**Choice of a crystal among crystals of three elements by shear modulus**

A shear modulus of 26.75 GPa, within 1.00 GPa, is the target for a search among 13 crystals of three elements. The calculations use PET-MAD-S 1.6 in UPET, one candidate after another. The volume per atom of each candidate is known from earlier calculations and is listed below.

| candidate | structure | volume per atom (Å³) |
|---|---|---|
| In5Sb4As | I-4m2 | 33.56 |
| Ga3SbAs2 | Imm2 | 24.71 |
| BaSrSi12 | Amm2 | 19.56 |
| NbSF2 | P4/mmm | 19.52 |
| NaInF4 | R-3m | 12.69 |
| Tl2CS | R-3m | 19.28 |
| TiNbSi2 | R-3m | 16.44 |
| CuAu2Sn3 | P6_3/mcm | 21.57 |
| Mg10Al3In | Cm | 21.55 |
| GeSnPb4 | P3m1 | 37.26 |
| GaAlAs2 | Pmn2_1 | 22.89 |
| Sn8Se5S3 | C2/m | 26.39 |
| Mg2TeS | P3m1 | 27.78 |

Among crystals of three elements, a larger volume per atom has mostly gone with a lower shear modulus in earlier results, and the search uses this as a guide.

The search starts with BaSrSi12, which gives 47.71 GPa.

The value is too high. With a larger volume per atom of 27.78 Å³, Mg2TeS is next and gives 16.51 GPa.

A linear estimate from the last two results points to a volume per atom of about 25.08 Å³. The closest remaining candidate is Ga3SbAs2, at 24.71 Å³, which gives 36.80 GPa.

The last two results, joined by a straight line, call for a volume per atom near 26.23 Å³. Among those left, Sn8Se5S3 (26.39 Å³) is closest. It gives 26.21 GPa.

Its result meets the target of 26.75 GPa within the tolerance, and the search among the crystals ends.